The Fermi velocity of Co2SO (P-6m2) depends on the pressure. We look for the pressure that gives 1.94 ×10⁵ m/s, within 0.01 ×10⁵ m/s. For this we run PBEsol calculations in Quantum ESPRESSO 7.5. The calculations can be done only at 0, 2.5, 5 and 10 GPa.

The first run is at 5 GPa. It gives 1.96 ×10⁵ m/s. Too high so far. A single run cannot show the direction. We therefore try 0 GPa, which gives 1.92 ×10⁵ m/s. By a straight line through the last two points, the target lies at about 2.5 GPa. We run at 2.5 GPa, the nearest setting. This gives 1.94 ×10⁵ m/s. The result agrees with 1.94 ×10⁵ m/s within the tolerance. The search ends after three runs.